Among 8 crystals of space group I-43d, the goal is a maximum zone-centre phonon frequency without LO shift of 683 cm⁻¹, within 9 cm⁻¹. Candidates are calculated individually with PET-OMat-S using UPET 0.3.1. Earlier calculations give the volume per atom for every candidate, listed below.

| candidate | volume per atom (Å³) |
|---|---|
| Si3Sb4 | 27.620 |
| Sr4P3 | 28.661 |
| Hf3As4 | 19.296 |
| Sr4Pb3 | 38.407 |
| Hf3P4 | 17.177 |
| Sr4As3 | 30.793 |
| Sn3N4 | 15.266 |
| Sr4Sn3 | 36.932 |

For crystals of space group I-43d, earlier results show that those with a larger volume per atom mostly have a lower maximum zone-centre phonon frequency without LO shift. That helps decide which candidate to try next.

The first candidate, Sr4As3, gives 144 cm⁻¹. Since the result is too low, I moved to a crystal with a smaller volume per atom, namely Sn3N4 (15.266 Å³), which gives 681 cm⁻¹. This crystal matches the target within tolerance, which ends the search.